### Selecting from crystals that contain tellurium by mean nearest-neighbour distance

The aim is to find, among 14 crystals that contain tellurium, a crystal whose mean nearest-neighbour distance is 2.272 Å to within 0.040 Å. Candidates are calculated one after another using MACE-MPA-0 in MACE. For all candidates, the mean atomic mass is available in advance, as follows.

```
candidate	structure	mean atomic mass (u)
TiPbTeO2	P4/mmm	82.9
LaTlTe2	R-3m	149.6
ZnCd5Te6	C2/m	116.1
Cs4TeSe5	Cm	105.4
Mg2Zn3Te5	R3m	88.3
SnPbTeS	Pmm2	121.4
In2CuAgTe2Se2	C2	101.8
Mg5Te4Se	R3m	71.1
Be2Cd2TeS3	P3m1	58.3
HgCdTe2	P-4m2	142.1
Mg2AlCuTe4	I-42m	81.2
CdPb2Te3	P-3m1	151.6
Li2AlInTe4	I-4	83.3
Zn4TeSe2O	P-42m	70.4
```

Among crystals that contain tellurium, a higher mean atomic mass has in earlier results mostly gone together with a larger mean nearest-neighbour distance. The search makes use of this tendency. Calculation begins with Li2AlInTe4, which gives 2.695 Å. Being too high, the last result points to a lower mean atomic mass. Be2Cd2TeS3, with 58.3 u, is calculated next and gives 2.300 Å. Since the value is sufficiently close to the target of 2.272 Å, this is the crystal that was being looked for. The search required two runs.